We looked for a crystal with a formation energy of -0.73 eV/atom, within 0.02 eV/atom, among 11 crystals that contain nickel. Each candidate was calculated in turn with LDA in SIESTA. Earlier calculations had already given the mean nearest-neighbour distance for every candidate. These values are collected below.

```
candidate,structure,mean nearest-neighbour distance (Å)
Ni2Pt2SiGe3,Pm,2.379
NiPd2Sn,P4/mmm,2.727
Co5Ni2Cu,P3m1,2.399
NiRh2S4,spinel,2.198
Ni3PtSi3Ge,Pm,2.305
Ni3PtSi2Ge2,Pm,2.308
Ni2CuAg,F-43m,2.481
CoNiPtSi6,Imm2,2.316
NiAgSbCl,R3m,2.491
In2NiAu,P2/m,2.639
NiRuGe,P6_3/mmc,2.438
```

Earlier results for crystals that contain nickel had shown that those with a larger mean nearest-neighbour distance mostly had a higher formation energy, and this guided the choice.

1. The search began with In2NiAu, which gave -0.16 eV/atom.
2. The result exceeded the target, and a candidate with a smaller mean nearest-neighbour distance was chosen, CoNiPtSi6 at 2.316 Å. This gave -0.51 eV/atom.
3. This was too high, so a crystal with a smaller mean nearest-neighbour distance was taken next: NiRh2S4, whose mean nearest-neighbour distance was 2.198 Å. It gave -0.73 eV/atom.

The crystal examined last was accordingly the one being looked for.